# The volume per atom across crystals of two elements and the search for a chosen value

Which of 12 crystals of two elements reaches a volume per atom of 13.2 Å³, within 0.9 Å³? To answer this, the volume per atom is calculated with rSCAN in GPAW 26.7.0, one candidate after another.

The search can draw on the mean atomic mass, known for every candidate and set out in the table below.

```
candidate,mean atomic mass (u)
AlB2 (P6/mmm),16.2
RbH (rock salt),43.2
ScRu (CsCl type),73.0
TiGe (P6_3/mmc),60.2
BN (wurtzite),12.4
Rb2Te (antifluorite),99.5
GePb (wurtzite),139.9
CuBr (zinc blende),71.7
Na2Pt (P6_3/mmc),80.4
YGa6 (Pm-3m),72.5
InAs (rock salt),94.9
Fe2S3 (R-3c),41.6
```

For crystals of two elements, earlier results indicate that a higher mean atomic mass mostly comes with a larger volume per atom. This relation is used to direct the search.

The first crystal calculated is Na2Pt, which gives 20.9 Å³.

The result lies above the target, so the next candidate should have a lower mean atomic mass. This is TiGe, whose mean atomic mass is 60.2 u, and it yields 21.3 Å³.

With TiGe, the result moves away from the target rather than towards it, indicating that the mean atomic mass is not the whole story. The search continues with the remaining candidates. Because the value exceeds the target, RbH is tried next, since its mean atomic mass of 43.2 u is lower. It returns 26.7 Å³.

The outcome for RbH goes against the rule of thumb, since it lies further from the target, and so the mean atomic mass cannot be all that matters. The search carries on. With the value too high, the next choice is BN, which has a lower mean atomic mass of 12.4 u and gives 5.9 Å³.

A linear estimate based on the last two results suggests a mean atomic mass of about 23.2 u. Of the remaining crystals, AlB2 (16.2 u) lies nearest to this, and its result is 8.4 Å³.

This falls short of the target, and the search therefore turns to a crystal with a higher mean atomic mass, namely Fe2S3 (41.6 u). Its result is 13.7 Å³.

This crystal is therefore the one that was sought, and the search ends here.